Out of 10 films that contain phosphorus, the goal is one with an electron affinity of 4.26 eV, within 0.06 eV. Candidates are calculated one after another with PBE in Quantum ESPRESSO 7.5.

Earlier calculations give the following band gaps for the candidates:

| candidate | crystal structure | film | band gap (eV) |
|---|---|---|---|
| AlB2SbP2(11-20) | P3m1 | 7.2 Å | 0.4 |
| In5As2P2N(11-20) | R3m | 8.3 Å | 0.7 |
| Al2In3As2P3(11-20) | R3m | 8.3 Å | 1.4 |
| Al5As4P(100) | Imm2 | 6.0 Å | 0.3 |
| BeGeAsP(11-20) | R3m | 7.6 Å | 0.4 |
| SrZnPF(100) | – | 8 Å, Zn at the surface | 1.3 |
| AlGa2InP4(010) | Cm | 4.0 Å | 2.0 |
| Al3In3Sb2AsP3(10-10) | P31m | 18.9 Å | 0.4 |
| AlGa5P6(010) | Cm | 11.7 Å | 1.2 |
| Li3PSe2S2(110) | Fmm2 | 5.8 Å | 2.3 |

Looking at earlier results for films that contain phosphorus, the ones with a larger band gap mostly show a smaller electron affinity, so the band gap serves as a guide in the choice.

I started with AlB2SbP2(11-20), which gives 4.54 eV. The result is above the target, so I moved to a crystal with a larger band gap, namely In5As2P2N(11-20) (0.7 eV). That gives 4.42 eV. A straight line through the last two results puts the target at a band gap of about 1.1 eV. Of the remaining candidates, AlGa5P6(010) comes nearest (1.2 eV), and it gives 4.23 eV. With 4.23 eV, AlGa5P6(010) is close enough to 4.26 eV. The search needed three runs.